This search determines the thickness of a film with (11-20) faces that brings the band gap of Cd2Hg2SeS3 (P3m1) to 1.595 eV, within 0.040 eV. Calculations use PBEsol and are performed in GPAW 26.7.0. Structures used in these calculations had been relaxed with PBE. Runs are available only at the following settings: 4.3, 6.4, 8.5 and 10.7 Å.

First run: setting 10.7 Å, result 1.204 eV. First run: boundary setting, value too low. Consequently only one direction is open. The next run, with 6.4 Å, returns 1.578 eV. The result agrees with the target of 1.595 eV within the tolerance. The search is complete after two runs.